The question is simple to state: what share of I replaced by Br gives CsSnI3 (cubic perovskite) a density of 4.36 g/cm³, to within 0.02 g/cm³? Calculations with PBEsol in GPAW 26.7.0 provide the answer. For this question, I am limited to 0, 33.3, 66.7 and 100 %.

The first run, at 0 %, gives 4.50 g/cm³. Since I began at an extreme setting and the value was too high, every remaining candidate lies on one side of it. I therefore move to 33.3 % and obtain 4.42 g/cm³. The linear estimate from the last two runs puts the target at about 58 %. The nearest setting I can use is 66.7 %, and there I get 4.33 g/cm³. I have to stop here without a setting that works. The target, 4.36 g/cm³, falls between the results for 33.3 % and 66.7 %, and these are adjacent settings. The nearer result belongs to 66.7 % (4.33 g/cm³). Linear interpolation gives about 56 % for the target.